Biaxial strain in the (10-10) plane needed to reach a target minimum direct gap for YZnGaO4 (R3m)

Sought here is the biaxial strain in the (10-10) plane that gives YZnGaO4 (R3m) a minimum direct gap of 2.54 eV within 0.01 eV. The values come from PBEsol in Quantum ESPRESSO 7.5. Runs are possible only at -1.6, -0.8, 0, +0.8 and +1.6 %.

The search begins at 0 %, with a result of 2.49 eV. With the value below target and no direction yet known, a run at +1.6 % follows and yields 2.35 eV.

From the last two results, a straight line suggests roughly -0.57 %. The nearest choice is -0.8 %, which gives 2.51 eV. Drawing a straight line through the last two points puts the target near -1.25 %, so -1.6 % comes next and gives 2.54 eV. The target of 2.54 eV is met within the tolerance, and the search is complete after four runs.